Adjusting pressure to obtain a given lattice parameter a for Cr2O3 (R-3c)

Aim: the pressure that brings the lattice parameter a of Cr2O3 (R-3c) to 4.921 Å, within 0.004 Å. Method: PBE in GPAW. I can run the calculations only at the following settings: 0, 2.5, 5, 7.5 and 10 GPa.

I start at 0 GPa. The result is 4.944 Å. So far the value is too high. It is known that pressure usually shortens the lattice parameters. I therefore choose 5 GPa as the next setting and obtain 4.899 Å. Drawing a straight line through the last two runs puts the target at roughly 2.6 GPa. I take 2.5 GPa, the nearest available, and get 4.921 Å. This is close enough to 4.921 Å, so no further run is needed.